Which pressure brings AlGa6Sb7 (Imm2) to the wanted lattice parameter a?

The task is to find the pressure that brings the lattice parameter a of AlGa6Sb7 (Imm2) to 4.261 Å, within 0.006 Å. Calculations with PBEsol in VASP answer it. We restrict the search to 0, 1.5, 3 and 6 GPa, since the setup allows runs at these settings only.

At 0 GPa, the first calculation yields 4.335 Å.

The current value is too high, and pressure usually shortens the lattice parameters. The next run therefore uses 1.5 GPa and returns 4.297 Å.

A straight line through the last two runs reaches the target at about 2.9 GPa. The nearest available setting is 3 GPa, and it gives 4.263 Å.

This lies within the tolerance, and the search closes after three runs.

The next table summarizes all runs described above, in the order in which we carried them out.

```
pressure (GPa)  a (Å)
0               4.335
1.5             4.297
3               4.263
```